To find which of 15 crystals of three elements has an elastic constant C13 of 27 GPa within 5 GPa, I calculated the candidates one by one with PBEsol in the unnamed code.

Each candidate's volume per atom was already available from earlier calculations. I list them here.

| candidate | structure | volume per atom (Å³) |
|---|---|---|
| Ni5GeAs | P4/mmm | 11.8 |
| Ti3AlN2 | P6_3/mmc | 11.7 |
| AlGaS3 | R-3 | 17.5 |
| NbPt2Mo5 | P-4m2 | 15.5 |
| Zn2AsH | P4/mmm | 13.9 |
| YPd2Si2 | I4/mmm | 16.6 |
| NaSbTe2 | P3m1 | 38.2 |
| Ga4In3Sb7 | R3m | 31.2 |
| MnAl2Ir | P4/mmm | 12.9 |
| ScTlS2 | P6_3/mmc | 22.2 |
| Mg2SnS3 | P-3m1 | 19.7 |
| Cu2AgPt | I-4m2 | 13.7 |
| Hg4SeS3 | P3m1 | 26.2 |
| NbVC | I-4m2 | 12.6 |
| AlCu2Ag | P4mm | 13.5 |

Among crystals of three elements, a larger volume per atom has mostly gone with a lower elastic constant C13 in earlier results, and I chose candidates accordingly.

The first candidate is MnAl2Ir, whose elastic constant C13 comes out as 151 GPa. To bring the result down, I turned to Ga4In3Sb7, which has a larger volume per atom of 31.2 Å³. Its result is 26 GPa. With this result, the crystal meets the target value 27 GPa, and no further candidates were needed.